The task was to find the strain along [100] under uniaxial stress at which the minimum direct gap of BPO4 (I-4) reached 8.459 eV, within 0.007 eV. This was determined with r2SCAN calculations in GPAW 26.7.0. No runs could be made outside the settings -0.5, 0, +0.5 and +1 %.

The search started at -0.5 %, which gave 8.505 eV. The initial setting was at one end of the range, and the result was too high. All remaining candidates lay on one side of it. The next run used 0 % and gave 8.479 eV. A straight line through the last two runs reached the target at about +0.38 %. The nearest available setting was +0.5 %, which gave 8.444 eV. Between the neighbouring settings 0 % and +0.5 % the result crossed 8.459 eV, but no available setting came within the tolerance. The best result was 8.444 eV, from +0.5 %. A linear estimate placed the crossing near +0.29 %.